### Biaxial strain in the (001) plane required for a target in-plane stress in Si11C (Pm)

Goal: an in-plane stress of 1.02 GPa for Si11C (Pm), within 0.20 GPa, set by biaxial strain in the (001) plane. All runs are Tersoff calculations in LAMMPS 22 Jul 2025. Permitted settings for the runs are -1, -0.5, +0.5 and +1 %. Intermediate values are not available.

The first run, at +1 %, gives 2.17 GPa.

The current value is too high, and more stretching needs more tensile stress. The search therefore moves to +0.5 %. The result there is 1.08 GPa. With this result inside the tolerance, the search ends. It took two runs.